This search looks among 10 crystals of space group P3m1 that contain sulfur for one with a band gap of 0.41 eV, within 0.06 eV. Candidates are calculated one by one with PBE in FLEUR. Relaxation of the structures was done earlier, with PBEsol. The table below gives the mean atomic mass of each candidate, which is already known.

| candidate | mean atomic mass (u) |
|---|---|
| Ge3TeSeS | 76.09 |
| Hg3Te2S | 148.17 |
| MgPb2SeS2 | 96.97 |
| Zn2HgSeS2 | 79.07 |
| MgZnHgS3 | 64.41 |
| MgCdS2 | 50.21 |
| Hg3SeS2 | 124.14 |
| Zn3SeS2 | 56.54 |
| Zn6TeS5 | 56.68 |
| Cd3SeS2 | 80.05 |

For crystals of space group P3m1 that contain sulfur, earlier results link the mean atomic mass and the band gap. A higher mean atomic mass mostly means a smaller band gap. The choice of candidates follows this rule.

Cd3SeS2 is the first candidate. It gives 0.76 eV. The value exceeds the target. MgPb2SeS2, whose mean atomic mass is higher at 96.97 u, is calculated next. It gives 0.45 eV. This crystal meets the target. The search took two runs.